The question was at which pressure the volume per atom of HfRh3 (Cu3Au type) reaches 14.674 Å³, to within 0.050 Å³. I've tried to answer it with rSCAN calculations in VASP 6.6.1. The calculations can only be run at 0, 5, 10, 15 and 20 GPa.

To begin with I did a run at 0 GPa and got 14.943 Å³.
Because pressure lowers the volume per atom, a value that is too high tells you which side of the range to search. I therefore went to 5 GPa and got 14.650 Å³.
That falls within the tolerance, so no further runs were needed.
Interpolating between the runs, exactly 14.674 Å³ would be reached at about 4.59 GPa.